### Shortest interatomic distance of AlZnInO4 (R3m) as a function of pressure

At what pressure does the shortest interatomic distance of AlZnInO4 (R3m) reach 1.870 Å, within 0.002 Å? Calculations with PBE in the unnamed code are used to answer this. Calculations are available only at -1, 0, 0.3, 0.7, 1.5, 3, 5, 7.5 and 10 GPa.

At 0 GPa, the first run yields 1.895 Å. So far the value is too high. The next setting, 0.3 GPa, is chosen on the side indicated by the fact that pressure usually brings the atoms closer together, and it gives 1.894 Å.

From a linear estimate through the last two points, the target lies at about 7.50 GPa. The run at the nearest available setting, 7.5 GPa, gives 1.871 Å. The target value 1.870 Å is reached within the tolerance, which ends the search.